### Minimum direct gap of In2Si2O7 (C2/m) as a function of biaxial strain in the (100) plane

The biaxial strain in the (100) plane at which the minimum direct gap of In2Si2O7 (C2/m) reaches 5.008 eV, within 0.020 eV, is sought by calculations with HSE06@PBE in GPAW. The geometries used here were obtained from an earlier relaxation with LDA. The available settings are limited to -3, -1.5, 0, +1.5 and +3 %.

A value of 4.956 eV results from the initial run at 0 %.
The value falls short of the target. Since the direction is not known from a single run, a second run is made at +1.5 %, giving 4.812 eV.
The search is reversed after a step in the wrong direction, and -3 % is calculated next, giving 5.066 eV.
From a straight line through the two most recent results, the target is expected near -2.0 %. At -1.5 %, the closest available setting, 5.041 eV is obtained.
Between the adjacent settings -1.5 % and 0 % the result passes 5.008 eV, but neither run is within the tolerance. The search therefore ends with no setting found. 5.041 eV, for -1.5 %, is the closest value, and a straight line between the two results reaches 5.008 eV at about -0.9 %.